### Finding the biaxial strain in the (0001) plane that gives TaMoSe4 (P-3m1) the mean nearest-neighbour distance we want

At which biaxial strain in the (0001) plane does TaMoSe4 (P-3m1) reach a mean nearest-neighbour distance of 2.567 Å, within 0.001 Å? We answer that by running PBE+D3(BJ) calculations in VASP 6.6.1. Keep in mind that the choices are -1.5, -0.75, 0, +0.75 and +1.5 %. We can't do a run at any other setting.

First try: 0 %, which gives 2.562 Å.

So far the result is too low. The physics helps here: stretching a crystal usually moves its atoms apart. Following that, we pick +1.5 %, which comes out at 2.573 Å.

A linear estimate based on the last two runs says about +0.68 %. The nearest setting we have is +0.75 %, giving 2.567 Å.

So we're within the tolerance, and that ends the search.

The table below lists every run described so far, in the order it was made.

```
strain (%)  mean nearest-neighbour distance (Å)
0                                         2.562
1.5                                       2.573
0.75                                      2.567
```